Among 11 crystals of 5 elements, one is sought whose band gap equals 0.82 eV to within 0.10 eV. Calculations with WC in FLEUR are made for a single candidate at a time. Prior to these calculations, all structures had been relaxed using PBE. The mean atomic mass is already known for every candidate and is listed below.

```
candidate,structure,mean atomic mass (u)
Zn2Hg2TeSe2S,R3m,106
Al2Ga2SbAs2P,Amm2,62
Ti2PdPtSiGe,Pmm2,83
BaSrHfTiO6,F-43m,55
YSc2Al2InN6,C2,36
Mg2TlHgPt2Si2,P3m1,112
HfTa2NbV2C4,Pm,78
TaWMo2Si4Ge4,Imm2,80
ScBiSb2Te4Se2,Pm,117
ZrHfTiNi3Sn3,Cm,94
BaCaYTaO6,F-43m,54
```

For crystals of 5 elements, previous results indicate that the band gap is mostly smaller where the mean atomic mass is higher, and the search makes use of this. The first candidate is ZrHfTiNi3Sn3, whose band gap comes out at 0.43 eV. The result lies below the target. The next choice, Ti2PdPtSiGe, has a lower mean atomic mass of 83 u and gives 0.81 eV. The result is within tolerance of the target, which identifies this as the crystal sought.